### Searching crystals that contain lithium for a wanted band gap

We search 12 crystals that contain lithium for a band gap of 1.82 eV. The tolerance is 0.10 eV. Candidates are calculated one at a time with revTPSS in VASP 6.6.1. Structure relaxation was done separately, with PBE.

The mean atomic mass is available for all candidates:

| candidate | structure | mean atomic mass (u) |
|---|---|---|
| Li2Mg2Pb2O5 | P-3m1 | 50.63 |
| LiPbN | P4_2/mmc | 76.05 |
| Li2ZrMoO6 | R3 | 29.70 |
| Ca2Li2Mg2O5 | P-3m1 | 20.24 |
| Li2SnN2 | P-3m1 | 32.12 |
| LiNbO3 | R-3c | 29.57 |
| Li2NbFe3O8 | R-3m | 28.74 |
| Sr2Li2Mg2O5 | P-3m1 | 28.88 |
| Li2Hf2O5 | P4/mmm | 50.09 |
| Ba2Li2Mg2O5 | P-3m1 | 37.92 |
| Li2Au3Cl6 | C2/m | 74.32 |
| Li4InGe | P-6m2 | 35.87 |

For crystals that contain lithium, mean atomic mass and band gap tend to move in opposite directions. A higher mean atomic mass mostly means a smaller band gap. This trend steers the search.

1. Starting with Ca2Li2Mg2O5, we obtain 4.11 eV.
2. Above the target, so we move to a higher mean atomic mass. Li2Hf2O5 (50.09 u) yields 1.78 eV.

This is the crystal we wanted. No further candidates are needed.